Here I look among 11 crystals that contain indium for one with a formation energy of -0.45 eV/atom within 0.06 eV/atom, calculating each candidate in turn with r2SCAN in the unnamed plane-wave code.

For each candidate I already know the mean nearest-neighbour distance from earlier calculations:

| candidate | mean nearest-neighbour distance (Å) |
|---|---|
| LaScIn2O6 (P-6m2) | 2.17 |
| InAlN2 (P3m1) | 1.97 |
| Al2In2S5O (C2) | 2.26 |
| AlInTe2 (R-3m) | 2.97 |
| In5As2PN2 (R3m) | 2.36 |
| Sc4AlInN6 (C2) | 2.17 |
| Na3InSe2 (Pmmm) | 2.77 |
| InCuPd2 (P4/mmm) | 2.75 |
| YIn3N4 (Cmmm) | 2.33 |
| AlIn2SbP2 (P3m1) | 2.51 |
| AlInCd2O5 (P6_3/mmc) | 2.04 |

In earlier results for crystals that contain indium, the formation energy is mostly higher when the mean nearest-neighbour distance is larger. This tells me which candidate to try.

First I calculate Al2In2S5O: -1.14 eV/atom. The value is too low, so the next candidate is AlIn2SbP2, with a larger mean nearest-neighbour distance of 2.51 Å. It yields -0.36 eV/atom. The value is too high, so the next candidate is In5As2PN2, with a smaller mean nearest-neighbour distance of 2.36 Å. It yields -0.06 eV/atom. With In5As2PN2 I went further from the target, contrary to the rule of thumb. The mean nearest-neighbour distance alone does not decide the matter, and I go on. To bring the value down I need a smaller mean nearest-neighbour distance, so I calculate YIn3N4 (2.33 Å) and find -0.44 eV/atom. The result is within the tolerance, so this is the crystal I wanted.